The question to be answered is at which strain along [1-100] under uniaxial stress the minimum direct gap of MoTeS (R3m) reaches 1.42 eV, within 0.01 eV. It is answered by calculations with LDA in FLEUR MaX-R8.1. All structures used here had been relaxed beforehand, with r2SCAN+D3(BJ). Calculations can be carried out at the following settings only: -1, 0, +1 and +2 %.

At +1 %, the calculation yields 1.38 eV.

As the result lies too low and one run gives no direction, a second calculation is carried out at +2 %. It yields 1.33 eV.

The linear estimate from the last two runs is about +0.2 %. Since 0 % is the nearest available setting, it is chosen, and it gives 1.42 eV.

Since this lies within the tolerance, no further run is needed.